### On the choice of biaxial strain in the (0001) plane that gives NbWTe4 (P-6m2) a desired volume per atom

We ask what biaxial strain in the (0001) plane brings the volume per atom of NbWTe4 (P-6m2) to 25.0 Å³, allowing a deviation of 0.1 Å³. The answer is sought through calculations with rev-vdW-DF2 in VASP 6.6.1. It should be kept in mind that the available settings are restricted to -3, -2, -1 and 0 %, and no calculation can be performed between or beyond them.

The search opens with a run at 0 %, which gives 26.0 Å³.

It is known that stretching a crystal usually gives it more volume. With the current value too high, this fixes the side on which the search must continue, and the run with -2 % returned 25.3 Å³.

A linear estimate from the last two results places the target at about -2.9 %, so the next run is made at -3 %, the closest setting available, and gives 25.0 Å³.

That is close enough to 25.0 Å³, so no further run is needed.